Finding the biaxial strain in the (0001) plane that gives AlIn4As2P3 (R3m) a target volume per atom

At what biaxial strain in the (0001) plane does AlIn4As2P3 (R3m) reach a volume per atom of 24.8 Å³, to within 0.1 Å³? To find out, we run GFN1-xTB calculations in tblite 0.8.0 at several settings. Calculations are possible at -2.4, -1.6, -0.8 and 0 %, and at no other settings.

Running at 0 % first, we obtain 25.5 Å³.

Running −0.8 % next gives 25.3 Å³. This setting was chosen because the value was too high and stretching a crystal usually gives it more volume.

From the last two runs, a linear estimate lands at about −2.80 %. The closest setting we have is −2.4 %. There the value is 24.8 Å³.

That is close enough to 24.8 Å³, and the search ends after three runs.

The table below lists every run described above, in the order they were carried out.

```
strain (%)  volume per atom (Å³)
0                           25.5
−0.8                        25.3
−2.4                        24.8
```